Among 11 films that contain molybdenum, we look for a surface energy of 2.8 J/m². A deviation of up to 0.1 J/m² is accepted. Candidates are calculated one by one with PET-OMat-S, using UPET 0.3.1. Earlier calculations give the mean nearest-neighbour distance of each candidate:

```
candidate,crystal structure,film,mean nearest-neighbour distance (Å)
Mo3Si4Ge2(001),C2/m,18.6 Å,2.60
W3Mo2(001),C2/m,14.9 Å,2.68
MoSi2(001),I4/mmm,15.7 Å,2.57
MoN(11-20),WC type,5.7 Å,2.09
CoNiMoSi3(11-20),R3m,3.8 Å,2.29
VCo2MoSi2(100),Pmn2_1,7.1 Å,2.33
AgMo(010),P2_1/m,10.2 Å,2.58
Ti2MoSi6(001),C222,6.5 Å,2.56
TiMoN2(11-20),P-3m1,9.9 Å,2.09
TiMo6(100),C2/m,8.9 Å,2.58
TiMo4(110),I4/m,10.0 Å,2.60
```

Earlier results for films that contain molybdenum give a useful rule. A larger mean nearest-neighbour distance mostly comes with a higher surface energy. So the mean nearest-neighbour distance guides the choice. For TiMoN2(11-20), the first candidate, the surface energy is 2.0 J/m². Since the result is too low, we choose a crystal with a larger mean nearest-neighbour distance. This is VCo2MoSi2(100), at 2.33 Å. Its result is 2.9 J/m². So the search ends with this crystal, close enough to 2.8 J/m².